Sought is a crystal among 12 crystals that contain oxygen whose density is 5.18 g/cm³ (within 0.10 g/cm³). Candidates are calculated one after the other with PW91, using Quantum ESPRESSO 7.5. Known values of mean atomic mass for all candidates are given in the following table.

```
candidate,structure,mean atomic mass (u)
Mg2SiO4,spinel,20.10
Sb2O3,P-3m1,58.30
ZrHfO4,P-4m2,55.62
ZnO,P4_2/mnm,40.69
YAlO3,R-3c,32.78
ZrO2,P4_2/nmc,41.07
CaTiO3,cubic perovskite,27.19
SnO2,P4_2/mnm,50.24
Ba2CaWO6,I4/m,59.46
SiO2,rutile,20.03
Ba2LuNbO6,Fm-3m,63.85
GeO2,P4_2/mnm,34.88
```

Previous calculations on crystals that contain oxygen mostly show a higher density for those with a higher mean atomic mass. The search was guided accordingly. A first calculation for CaTiO3 yields 3.86 g/cm³. The result is below the target. ZrO2, whose mean atomic mass is higher (41.07 u), is calculated next, and 5.93 g/cm³ is obtained. Following a straight line through the last two results, a mean atomic mass of about 36.04 u should fit. GeO2, with 34.88 u, is the nearest remaining and gives 5.95 g/cm³. Against the rule of thumb, GeO2 led further from the target, which shows that more than the mean atomic mass matters. The search is continued nonetheless. Since the value is too high, a lower mean atomic mass is looked for. YAlO3 (32.78 u) is chosen and gives 5.25 g/cm³. This crystal is therefore the one that was sought, and the search ends after four runs.